Our question is which of 10 crystals of space group P-3m1 has a density of 10.608 g/cm³, allowing a tolerance of 0.200 g/cm³. We calculate the density with LDA in SIESTA 5.4.2, one candidate after another. Before calculating anything, we collect the known mean atomic mass of every candidate in a table.

```
candidate	mean atomic mass (u)
Al3Pt2	94.2
CaZn2Sb2	82.9
Sc2GaN3	33.6
Al2Te3	87.4
Al2S3	30.0
Al2Se3	58.2
Hf4Al2CN	99.2
Pd3Si2	75.1
Zn2Ga2S5	47.8
CaZn2P2	46.6
```

Earlier work on crystals of space group P-3m1 shows a trend that helps here, since a higher mean atomic mass tends to come with a higher density. Following this trend, we can pick the next candidate more sensibly.

We begin with Sc2GaN3, whose density comes out as 5.379 g/cm³. The result is too low. Following our rule, we turn to CaZn2Sb2, which has a higher mean atomic mass of 82.9 u, and obtain 5.731 g/cm³. To bring the value up toward the target, we pick a crystal with a higher mean atomic mass, namely Hf4Al2CN with 99.2 u. It yields 10.684 g/cm³. With this result we have found the crystal we were after, and no further calculations are needed. In total, the search for 10.608 g/cm³ took three runs.